For Ti3V2N5 (R-3m), we want the pressure that gives a change in volume per atom of -5.528 % within 0.200 %. Calculations with r2SCAN in VASP settle this. Keep in mind that runs can be done only at 5, 10, 15 and 20 GPa.

At 15 GPa, the first result is -4.327 %. Too high so far, and with one point the direction is unknown. The run at 20 GPa gives -5.580 %. That meets the target: at 20 GPa, the result is -5.580 %, after two runs in all. Interpolation between the runs gives about 19.79 GPa for exactly -5.528 %.